Among 9 crystals that contain indium, one with a band gap of 2.290 eV, to within 0.100 eV, is sought. Each candidate is calculated in turn with PBE+D3 in CP2K. The crystal structures were relaxed beforehand with LDA.

The table lists the known mean atomic mass of every candidate.

\begin{tabular}{lrr}
\hline
candidate & structure & mean atomic mass (u) \\
\hline
In2SbP & P3m1 & 95.6 \\
AlInO3 & R32 & 38.0 \\
AlGaIn2As4 & Pmm2 & 78.3 \\
Ga2InSbAs2 & P3m1 & 87.6 \\
AlGaIn2O6 & R3 & 42.2 \\
MgGaInO4 & R3m & 39.0 \\
AlInO3 & R3c & 38.0 \\
AlGaIn2P4 & Pmm2 & 56.3 \\
GaInO3 & R32 & 46.5 \\
\hline
\end{tabular}

The choice among crystals that contain indium is guided by earlier results. Within crystals that contain indium, a higher mean atomic mass mostly comes with a smaller band gap. The first candidate is AlInO3 (R3c), with a band gap of 2.681 eV. Since the value is above the target, GaInO3 is chosen for its higher mean atomic mass of 46.5 u. Its result is 1.855 eV. By a straight line through the two latest results, the target lies near a mean atomic mass of 42.0 u. The nearest remaining candidate is AlGaIn2O6, with 42.2 u, which gives 2.294 eV. This is the crystal that was looked for, and the search ends.